We search 9 crystals of space group I4/mmm for a maximum zone-centre phonon frequency without LO shift of 741.84 cm⁻¹, with a tolerance of 20.00 cm⁻¹, calculating one candidate at a time with AM05 in VASP 6.6.1. Earlier calculations have already provided the mean nearest-neighbour distance for all the candidates, which are listed here.

```
candidate  mean nearest-neighbour distance (Å)
InAu2                                    2.821
Sr2SiO4                                  2.028
WSi2                                     2.593
TaNi2Si2                                 2.332
K2MgH4                                   2.234
Bi2SeO2                                  2.505
NbNi2Si2                                 2.336
ThNi2Ge2                                 2.518
Ca2SiO4                                  1.938
```

In earlier results for crystals of space group I4/mmm, crystals with a larger mean nearest-neighbour distance have usually had a lower maximum zone-centre phonon frequency without LO shift. The search makes use of this trend.

1. For ThNi2Ge2, the first candidate, the calculated maximum zone-centre phonon frequency without LO shift is 260.93 cm⁻¹.
2. Too low. A smaller mean nearest-neighbour distance should help, so Sr2SiO4 is next, with a mean nearest-neighbour distance of 2.028 Å. It gives 606.50 cm⁻¹.
3. Since the value is too low, we try Ca2SiO4, whose mean nearest-neighbour distance is smaller at 1.938 Å. The result is 737.65 cm⁻¹.

As this falls within the tolerance, the search ends with this crystal, after three runs in total.